## Tuning the strain normal to the plane of TiCo6Ge6 (P6/mmm) through the biaxial strain in the (11-20) plane

The aim of this part of the work was to locate the biaxial strain in the (11-20) plane for which the strain normal to the plane of TiCo6Ge6 (P6/mmm) equals 1.43 % within a tolerance of 0.10 %. The calculations were carried out with PBE in CP2K. Since runs are possible only at -2, -1, +1 and +2 %, the answer is restricted to these values.

The search started from +1 %, which gives a value of -0.68 %. It is known that a crystal that is stretched in a plane usually gets thinner across it. As the current result was too low, this pointed to -1 % as the next setting, and the run there gave 0.72 %. A straight line through the last two results reaches the target at about -2.0 %. The nearest available setting is -2 %, which gives 1.49 %. This is close enough to the target of 1.43 % to fall within the tolerance, which ended the search.